Using LDA in FLEUR, I searched for the number of layers at which the calculated effective hole mass of MgCl2 (CdI2 type) equals 5.36 mₑ to within 0.20 mₑ. All calculations start from structures that I relaxed previously with rev-vdW-DF2. Calculations can be carried out only at the following settings: 1, 2, 3 and 4 layers.

The initial calculation at 2 layers resulted in 4.87 mₑ.

The result is too low, but one point cannot show the direction of change, so I added a run at 4 layers. This gave 5.37 mₑ.

This is close enough to 5.36 mₑ to fall within the tolerance, so no further runs were needed.